Which strain along [100] under uniaxial stress gives MnFeCoNi (Pmm2) a density of 8.899 g/cm³, to a tolerance of 0.006 g/cm³? Runs with PBEsol in VASP settle the question. Calculations are available at the following settings only: -0.8, 0, +0.8 and +1.6 %.

A first run at 0 % gives 8.983 g/cm³.

The search has so far produced a value that is too high. Because stretching a crystal usually lowers its density, it proceeds to +1.6 %, where the result is 8.901 g/cm³. The result meets the target within the tolerance, and the search stops here, after two runs.